At which biaxial strain in the (0001) plane does the density of Hf3Ge3N8 (P-6) come to 6.877 g/cm³, within 0.010 g/cm³? Calculations with PBE, carried out in VASP, are used to answer this. The settings for which runs can be made are limited to -3, -2, -1 and 0 %. Values between or beyond these cannot be calculated.

The first run, at −2 %, gives 7.058 g/cm³.

It is known that stretching a crystal usually lowers its density. As the value so far is too high, the next setting lies on the side this indicates, and the run at 0 % gives 6.870 g/cm³. The target is thus met within the tolerance, and the search concludes after two runs.